Search over share of S replaced by Te for a prescribed density of Zn4Be2Se3S3 (Cm)

This section describes a search for the share of S replaced by Te that brings the density of Zn4Be2Se3S3 (Cm) to 5.338 g/cm³, within 0.040 g/cm³. All runs use PBEsol in VASP 6.6.1. The set of admissible settings is restricted to 0, 33.3, 66.7 and 100 %.

An initial calculation at 0 % yields 4.480 g/cm³. At the extreme setting used first, the computed value is too low. The remaining settings lie on a single side, and 66.7 % is taken next. It gives 5.101 g/cm³. On a linear estimate from the last two runs, the target lies near 92 %. The closest setting available is 100 %, and the result there is 5.362 g/cm³. As this lies within the tolerance, the search terminates here.